HgCdTe2 (P-4m2): finding the pressure that gives a chosen mean nearest-neighbour distance

For HgCdTe2 (P-4m2), the aim is a mean nearest-neighbour distance of 2.7855 Å within 0.0040 Å. The pressure is varied, and each setting is calculated with PBEsol in SIESTA. We were able to run the calculations at 0, 1, 2, 3 and 4 GPa, and at no other settings.

We begin at 0 GPa, which yields 2.8218 Å. With the value too high, the choice of the next setting follows from the fact that pressure usually brings the atoms closer together. Accordingly, 2 GPa is tried next, and it yields 2.7832 Å. After two runs, the setting 2 GPa gives 2.7832 Å and satisfies the target. If the runs are interpolated, 2.7855 Å itself corresponds to roughly 1.88 GPa.